Among 10 films with (0001) faces that contain cobalt, one with a maximum atomic spin moment of 1.817 μB is sought, within 0.040 μB. The candidates are calculated one by one with r2SCAN in VASP 6.6.1. The structures used here come from an earlier relaxation with PBEsol. The following values of the density of states near the Fermi level were calculated earlier. There is one per candidate.

```
candidate        crystal structure                     film  DOS within 0.2 eV of the Fermi level (states/eV per atom)
CoNi2(0001)                      –  12 Å, Ni at the surface                                                       0.96
Co2Ni(0001)              CdI2 type                   18.0 Å                                                       0.98
TiCoO3(0001)                   R-3                    9.2 Å                                                       0.46
Ta5Al6Co9(0001)                  –  10 Å, Al at the surface                                                       0.36
GaCo3(0001)               P6_3/mmc                    4.0 Å                                                       0.82
Co(0001)                  P6_3/mmc                    4.0 Å                                                       0.60
Co2Ni3(0001)                     –  10 Å, Co at the surface                                                       1.23
Ta5Co9Ag6(0001)                  –  10 Å, Ag at the surface                                                       0.48
CoNiPt(0001)                     –  12 Å, Pt at the surface                                                       0.98
TaCo3(0001)                   R-3m                   16.4 Å                                                       0.55
```

For films with (0001) faces that contain cobalt, earlier data link density of states near the Fermi level and maximum atomic spin moment. A higher density of states near the Fermi level mostly comes with a larger maximum atomic spin moment. The search follows this link. The first candidate is TaCo3(0001). Its maximum atomic spin moment comes out as 1.352 μB. This lies below the target. Next is GaCo3(0001), whose density of states near the Fermi level is higher, at 0.82 states/eV per atom. Its result is 1.885 μB. The last result is too high. A lower density of states near the Fermi level should help, so Co(0001) (0.60 states/eV per atom) is calculated. It gives 1.838 μB. The search is complete after three runs. This crystal meets the target.